Search for the pressure that brings the density of NaLi2F3 (Immm) to 2.94 g/cm³, within 0.01 g/cm³. The values are calculated with PBEsol in VASP. The set of possible settings is fixed. It consists of 0, 1.5, 3, 4.5 and 6 GPa.

The search begins at 0 GPa, with a result of 2.71 g/cm³. Because pressure raises the density and the current value is too low, the next setting to try is 3 GPa. This yields 2.83 g/cm³. A straight line through the last two runs reaches the target at about 5.7 GPa. The nearest available setting is 6 GPa. It gives 2.93 g/cm³. The result is close enough to the target 2.94 g/cm³. No further run is needed.